Among 12 crystals of space group P-3m1, which one has an effective electron mass of 0.9 mₑ, within 0.1 mₑ? To answer this, we calculate the effective electron mass with r2SCAN in VASP 6.6.1, one candidate after another.

Each candidate's band gap is available from earlier calculations. These values appear in the table that follows.

| candidate | band gap (eV) |
|---|---|
| Si5Ge | 0.5 |
| Sr4Nb2O9 | 3.5 |
| BaSr2Zr3O9 | 3.8 |
| SrCa2As2 | 1.9 |
| KIrS2 | 1.6 |
| Sc2O3 | 3.9 |
| CaMg2As2 | 1.7 |
| ScIn2N3 | 1.6 |
| InAu2BiO4 | 0.6 |
| Cs3Sn2PbI9 | 0.8 |
| SrCa2Sb2 | 1.5 |
| Ca2MgS3 | 3.0 |

Among crystals of space group P-3m1, a larger band gap mostly goes with a larger effective electron mass. We use this to guide the search. The starting candidate is SrCa2Sb2. The value obtained is 0.6 mₑ. The value is too low. A larger band gap is called for, so Ca2MgS3 comes next (3.0 eV). The result is 0.4 mₑ. The result for Ca2MgS3 moved away from the target, against the rule of thumb. The band gap is not all that counts. The search continues. Since the result was too low, I moved to a crystal with a larger band gap, Sc2O3 (3.9 eV), and got 0.9 mₑ. The search is complete after three runs. This is the crystal sought.